We wanted to find the pressure at which Sr2AlSbO6 (Fm-3m) had a lattice parameter a of 7.6723 Å, give or take 0.0100 Å. For that we ran PET-OMAD-S in UPET 0.3.1. Only the settings 0, 5, 10, 15 and 20 GPa are admissible for the calculations.

To begin with we ran at 0 GPa, and the result was 7.7730 Å. Since pressure usually shortens the lattice parameters, and our value was too high, we went to 10 GPa next. It came out at 7.6349 Å. We drew a straight line through the last two points, which hit the target near 7.3 GPa. We ran at 5 GPa, the closest setting we had, and got 7.6994 Å. We ran out of settings without a match. The neighbouring settings 5 GPa and 10 GPa bracketed 7.6723 Å, yet both results missed the tolerance. Of the two, 5 GPa came closest, at 7.6994 Å. Drawing a straight line between them put the target at roughly 7.1 GPa.